Using r2SCAN in VASP 6.6.1, the effective electron mass is calculated for candidates from 15 crystals of four elements in turn until one lies within 0.05 mₑ of 0.44 mₑ.

Earlier calculations provide the minimum direct gap of all candidates. They are collected in the table below.

```
candidate	structure	minimum direct gap (eV)
Al3Ga3Sb2As4	Cm	1.05
AlGa2In3P6	Pm	1.58
HfSiGe2O8	C2/m	3.13
SrZrAl2O6	R32	3.96
Sr2ZrHfO6	P4/mmm	4.34
TiSi2GeO8	Imm2	2.27
SrCaHf2O6	P4mm	4.62
HfSnSO2	P4/mmm	0.92
Rb2KScF6	Fm-3m	7.42
NaMgGaO3	C2/c	3.04
CaZr2PbO6	Pmm2	3.76
AlGaIn2N4	Cm	1.12
BaAg2SnS4	I222	1.29
ScAl2InS6	Cm	1.93
CsAlSiO4	P6_3	5.42
```

Among crystals of four elements, a larger minimum direct gap has mostly gone with a larger effective electron mass in earlier results. The choice of candidates follows this trend. The first calculation, for CaZr2PbO6, yields an effective electron mass of 0.86 mₑ. The result is too high, so the next candidate has a smaller minimum direct gap: ScAl2InS6, at 1.93 eV. It gives 0.46 mₑ. The result matches the target of 0.44 mₑ within the tolerance, so this crystal is the one sought.